Which of 9 crystals that contain indium reaches an estimated Vickers hardness of 10.37 GPa, within 0.30 GPa? To answer this, the estimated Vickers hardness is calculated with SevenNet-l3i5 in SevenNet 0.13.0, one candidate after another.

Previous calculations supply the formation energy of all candidates considered here, which are listed in the following table.

```
candidate           formation energy (eV/atom)
Ga3In2P5 (C2)                          −0.3401
Al2In2Sb3As (Pmm2)                     −0.1865
Ga3In2As5 (C2)                         −0.3013
Al2GaIn5As2P6 (Cm)                     −0.3152
InAlN2 (P3m1)                          −0.5799
GaInAs2 (P3m1)                         −0.2643
Ga3In2N5 (C2)                          −0.2510
Ga3In2Sb5 (C2)                         −0.1278
AlGa2InSb3As (Cm)                      −0.1736
```

Earlier results for crystals that contain indium show that those with a higher formation energy mostly have a lower estimated Vickers hardness, and this trend guides the choice of candidates.

1. The search opens with Ga3In2Sb5, for which the estimated Vickers hardness comes to 2.37 GPa.
2. Because the value is below the target, InAlN2 is tried next, since its formation energy of −0.5799 eV/atom is lower. It returns 10.45 GPa.

This crystal is therefore the one that was sought, and the search ends here.